LaC2 (I4/mmm): which biaxial strain in the (001) plane gave the Fermi velocity we were after

What we set out to find was the biaxial strain in the (001) plane that brought the Fermi velocity of LaC2 (I4/mmm) to 7.42 ×10⁵ m/s within 0.01 ×10⁵ m/s, using WC calculations in SIESTA 5.4.2. Only the settings -1.2, 0, +1.2 and +2.4 % are admissible for the calculations.

The first run, at 0 %, gave 7.52 ×10⁵ m/s. The value so far was too high. One point could not tell us the direction, so a second run at -1.2 % was needed, and it gave 7.63 ×10⁵ m/s. We drew a straight line through the last two points, which hit the target near +1.1 %. We ran at +1.2 %, the closest setting we had, and got 7.42 ×10⁵ m/s. This result was close enough to the target of 7.42 ×10⁵ m/s, and the search ended after three runs.